The biaxial strain in the (0001) plane at which RbKAl2Ge2O8 (P3) reaches a chosen minimum direct gap

We look for the biaxial strain in the (0001) plane that brings the minimum direct gap of RbKAl2Ge2O8 (P3) to 4.519 eV, allowing a deviation of 0.020 eV. The runs are r2SCAN calculations carried out in VASP. Here the available settings are 0, +1, +2 and +3 %, and results exist for no others.

The search opens with a run at 0 %, which gives 4.556 eV. We started at one end of the available settings, and the value there is too high. Only the settings on the opposite side can help, so the next run uses +2 % and yields 4.400 eV.

With the target between the values at 0 % and +2 %, a run at +1 % in between is the natural next step. It yields 4.481 eV. Since no further setting lies between 0 % and +1 %, and neither of their results is within the tolerance of the target, no setting satisfies the condition. The closest is 0 %, which gives 4.556 eV. Linear interpolation between the two results suggests that 4.519 eV would be met at about +0.5 %.